### Screening crystals of four elements for effective electron mass

This section identifies which of 10 crystals of four elements has an effective electron mass of 0.219 mₑ, within 0.020 mₑ. The effective electron mass is calculated for one candidate at a time with LAK in VASP. The calculations start from structures that had already been relaxed with r2SCAN+D3(BJ).

Earlier calculations give the band gap of each candidate, as listed in the following table.

```
candidate,band gap (eV)
Pt2Sn2SeS7 (Cm),1.4
ZrHfSnS6 (P3m1),1.5
ScSbTe2Se (R3m),1.2
Al4TeSeS2 (P3m1),1.0
BiSbTe2Se (R3m),0.5
MgCd2SnO4 (Amm2),0.9
Mo2TeSe2S (P2_1/m),1.0
InSbTe2Se (R3m),0.5
ZrHfSnSe6 (P3m1),0.9
WMoSeS3 (P3m1),1.0
```

In earlier work on crystals of four elements, crystals with a larger band gap were mostly found to have a larger effective electron mass. The search uses this tendency to select candidates.

The search begins with ScSbTe2Se, whose effective electron mass comes out as 0.356 mₑ. Since the result is too high, Al4TeSeS2 is chosen next for its smaller band gap (1.0 eV). Its calculation yields 0.701 mₑ. The result for Al4TeSeS2 moved away from the target, contrary to the rule of thumb, so the band gap does not determine the outcome alone. The search continues. As the result exceeds the target, the next candidate has a smaller band gap. This is InSbTe2Se, at 0.5 eV, which gives 0.232 mₑ. With its result inside the tolerance, this crystal is the one sought, and no further candidates are examined.